The question is at which strain along [001] under uniaxial stress the volume per atom of CaTiO3 (Pnma) reaches 11.155 Å³, within 0.005 Å³. Calculations with PET-MAD-S 1.6 in UPET 0.3.1 are used to answer it. Calculations are available only at -1, -0.5, 0, +0.5 and +1 %.

The first setting tried is 0 %. It gives 11.128 Å³. So far the value is too low. The relevant fact is that stretching a crystal usually gives it more volume. Accordingly, +1 % is tried next. Its result is 11.179 Å³.

The last two runs define a straight line that meets the target at roughly +0.53 %. The setting +0.5 % lies closest to this. It gives 11.153 Å³. This lies within the tolerance of the target, and the search ends.